# A wanted formation energy within a set of crystals that contain sulfur

Among 14 crystals that contain sulfur, we look for a formation energy of -0.3156 eV/atom, within 0.0300 eV/atom. The formation energy of each candidate is calculated in turn, with MACE-MPA-0+D3(BJ) in MACE.

For every candidate we already know the mean atomic mass, as the following table shows.

```
candidate    structure  mean atomic mass (u)
MoS2               R3m                 53.36
Al8Te2Se3S3       P3m1                 50.26
In6TeSe2S3          Cm                 89.22
Sb4Se3S3        Pmc2_1                 82.01
WMo3TeS7          P3m1                 68.64
ZrTiS4          P2_1/m                 44.56
PtSnSe2S2         P2/m                 89.31
Tl8TeSe4S3        P3m1                135.92
SnS2             Fd-3m                 60.94
SnS2         CdI2 type                 60.94
NaLiS2            P3m1                 23.51
Ga2Se3S2            Cm                 62.93
Sn4SeS7             Cm                 64.85
SiGeS4          I4_1/a                 38.16
```

Earlier results for crystals that contain sulfur show that those with a higher mean atomic mass mostly have a higher formation energy. We use this to guide the choice. The first candidate is NaLiS2, and its formation energy comes out as -0.9932 eV/atom. Since we are below the target, we move to a higher mean atomic mass. The candidate is Sb4Se3S3 (82.01 u), and it gives -0.3311 eV/atom. So this crystal fits the target within the tolerance, and we stop here.